### GaAs (wurtzite): finding the biaxial strain in the (10-10) plane that gives the wanted strain normal to the plane

I want to know at which biaxial strain in the (10-10) plane the strain normal to the plane of GaAs (wurtzite) reaches -1.407 %, within 0.100 %. I answer this with MACE-MPA-0 calculations in MACE 0.3.16. The available runs cover -2, -1, +1 and +2 % and nothing in between.

I start at -2 % and get 1.645 %. At this point the value was too high, and it is known that a crystal that is stretched in a plane usually gets thinner across it. Following that, I tried -1 %, which gave 0.788 %.

By a linear estimate from the last two runs, the target lies near +1.6 %. I run the closest available setting, +2 %, and get -1.346 %. That is close enough, so no further runs were needed.